We want the strain along [0001] under uniaxial stress that brings the density of YSc2InN4 (R-3m) to 5.95 g/cm³, allowing 0.01 g/cm³ either way. Calculations with PET-MAD-S 1.6+D3(BJ) in UPET 0.3.1 settle this. Calculations are only available at the following settings: -3.6, -2.4, -1.2 and 0 %.

The starting point is 0 %, with a result of 5.90 g/cm³. The value so far is too low. Since stretching a crystal usually lowers its density, the next setting to try is −1.2 %, which gave 5.95 g/cm³. That is inside the tolerance for a target of 5.95 g/cm³, so we stop after two runs.